For ZrSnS4 (Imma), we search for the share of Zr replaced by Hf that brings the lattice parameter c to 10.557 Å. A result within 0.004 Å counts as a match. The method is r2SCAN, and the program is VASP. Only the following settings are possible for the runs: 0, 25, 50, 75 and 100 %.

The first result, at 50 %, is 10.539 Å.

The value is too low. With only one run, we do not know which direction helps. We try 75 % next and get 10.519 Å.

We draw a straight line through the last two results. It meets the target at about 27 %. So we run at 25 %, the closest available setting, and get 10.559 Å.

This result is within the tolerance. The search took three runs in total.